Goal: find among 15 crystals that contain scandium one with a volume per atom of 13.21 Å³ within 0.10 Å³. Candidates are calculated one after another using SevenNet-l3i5+D3(BJ) in SevenNet.

Each candidate's mean atomic mass is known in advance:

| candidate | mean atomic mass (u) |
|---|---|
| ScAlCu2O4 (C2/m) | 32.9 |
| ScAlGa2N4 (P-42m) | 33.4 |
| ScAlO3 (R3m) | 24.0 |
| Sc2GaInN4 (P-42m) | 41.3 |
| GdScF6 (P-3m1) | 39.5 |
| ScBiO3 (P3m1) | 60.4 |
| ScAl2InO6 (P-3m1) | 31.0 |
| ScAgO2 (R3m) | 46.2 |
| ScInCdO4 (R3m) | 48.0 |
| YScSi2O7 (C2) | 27.5 |
| Sc3InN4 (C2/m) | 38.2 |
| ScAlGa2S6 (R3) | 40.4 |
| ScInO3 (P3m1) | 41.6 |
| YScO3 (P3m1) | 36.4 |
| ScAl2GaO6 (P-3m1) | 26.5 |

Among crystals that contain scandium, a higher mean atomic mass mostly goes with a larger volume per atom. This is known from earlier results. The search uses it to pick candidates.

The first candidate is ScInO3. Its volume per atom comes out as 11.92 Å³. The value is too low, so the search moves to a higher mean atomic mass. ScInCdO4 has 48.0 u, and its result is 13.96 Å³. By a straight line through the last two points, the target lies at a mean atomic mass of about 45.6 u. The next pick is ScAgO2 (46.2 u), which gives 13.23 Å³. This is the crystal the search was for. The search ends.